For Re2WSe3S3 (single layer), we look for the biaxial strain in its plane that gives a film height of 3.44 Å, to within 0.01 Å. Each run is a PET-OMAD-S calculation in UPET. The choice is restricted to -2, -1, 0, +1 and +2 %, since these are the only settings at which a run can be made.

We begin at 0 % and obtain 3.50 Å.

Too high, then. One point says nothing about direction, so we add a run at -1 % and obtain 3.53 Å.

The last two points, joined by a straight line, reach the target at about +2.0 %. At +2 %, the nearest setting, the result is 3.44 Å.

This meets the tolerance, and no further runs are needed.